At what pressure does Nb4Se3S (P-6m2) have a maximum zone-centre phonon frequency without LO shift of 376 cm⁻¹, within 2 cm⁻¹? Calculations with PBEsol in the unnamed plane-wave code answer this. Runs exist for 0, 5, 10 and 15 GPa only.

The search begins at 10 GPa, with a result of 401 cm⁻¹.
Since one run cannot show the direction, a second is made at 5 GPa after this high value. It returns 389 cm⁻¹.
A straight line through the last two runs reaches the target at about -0.4 GPa. The nearest available setting is 0 GPa, which gives 377 cm⁻¹.
The search is complete after three runs, since the result lies within the tolerance.

The runs described above are listed below in the order in which they were made.

| pressure (GPa) | max. phonon at Γ, no LO shift (cm⁻¹) |
|---|---|
| 10 | 401 |
| 5 | 389 |
| 0 | 377 |